# The biaxial strain in the (010) plane at which LiInSe2 (Pna2_1) reaches the wanted effective hole mass

Our aim was to tune the biaxial strain in the (010) plane until the effective hole mass of LiInSe2 (Pna2_1) came within 0.020 mₑ of 0.529 mₑ. All runs were done in VASP with PBEsol. Our choice was restricted to the settings we could actually run, which were -3, -2, -1 and 0 %.

The run at 0 % comes out at 0.590 mₑ.

The value from the first run, at the extreme setting, was too high. With only one direction left to go, we moved on to -2 %. This run gave 0.467 mₑ.

From a straight line through the last two runs we expect the target at about -1.0 %. The nearest setting is -1 %, giving 0.473 mₑ.

In the end no setting worked. The settings -1 % and 0 % are neighbours, and 0.529 mₑ falls between their results, yet both miss the tolerance. The nearest is -1 %, giving 0.473 mₑ, and a linear interpolation puts the target at roughly -0.5 %.